## Ga3AlN4 (P3m1): adjusting the pressure to obtain a set lattice parameter a

For Ga3AlN4 (P3m1), the pressure was varied to bring the lattice parameter a to 3.11 Å, within 0.01 Å. Each run was a PET-MAD-S 1.6 calculation in UPET 0.3.1. Calculations could be done only for the settings 0, 5, 10 and 20 GPa, and no values between or beyond these were available.

At 5 GPa, the first calculation gave 3.14 Å. At this point the value was too high. From physics, pressure usually shortens the lattice parameters. Following this, 10 GPa was run next and gave 3.11 Å. Since this lay within the tolerance, no further runs were needed, and two runs had been made in total.